## Search among crystals of space group R32 for a given formation energy

This search covers 11 crystals of space group R32. It seeks a formation energy of -1.14 eV/atom (tolerance 0.10 eV/atom) and calculates it with LDA in Quantum ESPRESSO for one candidate at a time. The candidates and their known mean atomic masses:

```
candidate  mean atomic mass (u)
LaScAl2O6                  33.4
ZrNb5N6                    53.3
VW2N3                      76.8
Al2W3Mo3                  111.7
AlInO3                     38.0
LaYAl2O6                   37.8
TiNb5N6                    49.7
Nb3V3As2                   72.7
HfNb5N6                    60.6
Ag3AuS2                    97.5
Al2Ru3Mo3                  80.6
```

Among crystals of space group R32, a higher mean atomic mass has mostly gone with a higher formation energy in earlier results, and the choice follows this.

First: AlInO3, with a formation energy of -2.59 eV/atom.

Too low. Next comes HfNb5N6, with a higher mean atomic mass of 60.6 u, giving -1.66 eV/atom.

A straight line through the last two results puts the target at a mean atomic mass of about 73.2 u. Of those left, Nb3V3As2 comes nearest (72.7 u) and gives -0.41 eV/atom.

No match found. The expected mean atomic mass runs from 60.6 u to 72.7 u, based on the results so far and the search rule. No untried candidate lies in this interval. The nearest result was that of HfNb5N6, at -1.66 eV/atom.